The search covers 13 crystals that contain rubidium. Its aim is a band gap of 3.4 eV, within 0.2 eV. Each step is one calculation with HSE06 in VASP 6.6.1. Before these calculations, all structures were relaxed with PBEsol.

The table gives the known mean atomic mass for every candidate.

```
candidate     structure  mean atomic mass (u)
RbAlF4           P4/mbm                 31.41
Rb4HCl3            Imma                 56.15
RbBr          CsCl type                 82.69
RbLaS2             R-3m                 72.12
CsRbSnI5Br         Imm2                116.83
Rb2ClF           P4/mmm                 56.35
RbHO             P2_1/m                 34.16
CsRbSnI2Br4       I-4m2                101.17
Rb2GeSnBr6       P4/mmm                 84.17
Rb2Tl2BrCl5        I4mm                 83.69
Rb4HCl3          I4/mmm                 56.15
Rb4TaGaF12        P-3m1                 45.58
CsRbTl2BrCl5       Imm2                 88.43
```

Earlier results for crystals that contain rubidium show a trend. Those with a higher mean atomic mass mostly have a smaller band gap. This guides the choice of candidate. The first candidate is CsRbSnI5Br. Its band gap comes out as 0.8 eV. The value is too low. The search moves to a lower mean atomic mass. For CsRbTl2BrCl5, with 88.43 u, the result is 1.3 eV. This is below the target. The next candidate should have a lower mean atomic mass. The choice is Rb2ClF (56.35 u), which gives 6.7 eV. The last two results, joined by a straight line, suggest a mean atomic mass of about 75.95 u. Among those left, RbLaS2 (72.12 u) is closest, and it gives 3.5 eV. The crystal matches the target within the tolerance. No further candidates are needed.